Calculations with PBEsol in the unnamed plane-wave code are run on one candidate at a time to find which of 16 crystals of space group C2 has a band gap of 4.42 eV, within 0.20 eV.

Earlier calculations supply the mean nearest-neighbour distance of the candidates, and the table below gathers these values.

```
candidate       mean nearest-neighbour distance (Å)
Co6AsP                                         2.23
Al2Ag2SeS3                                     2.34
NaLi3Nb4O12                                    1.94
KAgSb2S4                                       2.53
K2Ag2SiGeO6                                    1.93
Ni3Pd3C2                                       1.93
ZnCd5Se6                                       2.60
Cs2Ag2SiGeO6                                   1.96
Cu4AgSn                                        2.60
HfNiSi2Ge2                                     2.58
La2AuPt3Si2Sn2                                 2.67
Al2Ag2TeSe3                                    2.48
Li4HfCO6                                       1.69
SiC3O8                                         1.39
Mg2Si2As3P                                     2.37
Nb2Ag2N3F3                                     2.03
```

For crystals of space group C2, earlier results show that the mean nearest-neighbour distance and the band gap mostly move in opposite directions, with a larger mean nearest-neighbour distance usually meaning a smaller band gap. This pattern guided which candidates were tried.

The search begins with Ni3Pd3C2, and the calculation gives 0.00 eV. Being below the target, this calls for a smaller mean nearest-neighbour distance. The next candidate is therefore SiC3O8, whose mean nearest-neighbour distance of 1.39 Å leads to 6.63 eV. According to a linear estimate based on the last two results, a mean nearest-neighbour distance of about 1.57 Å should meet the target. Of the remaining candidates, Li4HfCO6 lies closest at 1.69 Å, and the calculation returns 4.33 eV. That result matches the target of 4.42 eV, so this crystal is the one that was sought.